Log: Fermi velocity of FeNi3 (R-3m) as a function of strain along [0001] under uniaxial stress

Using PBEsol in VASP, I vary the strain along [0001] under uniaxial stress until the Fermi velocity of FeNi3 (R-3m) is 2.61 ×10⁵ m/s to within 0.01 ×10⁵ m/s. The settings open to me are -3.6, -2.4, -1.2 and 0 %, and nothing else.

Starting at 0 %, I get 2.71 ×10⁵ m/s. My starting point was already at the end of the range, and the result there was too high. That leaves only one direction to go, so the next run was -1.2 %, which gave 2.69 ×10⁵ m/s. Right direction, not far enough. Next is -2.4 %, further on, which gives 2.65 ×10⁵ m/s. The last two runs, joined by a straight line, point to about -3.6 %. The closest I can take is -3.6 %, which gives 2.61 ×10⁵ m/s. Good enough: the result is within tolerance, and I made four runs in total.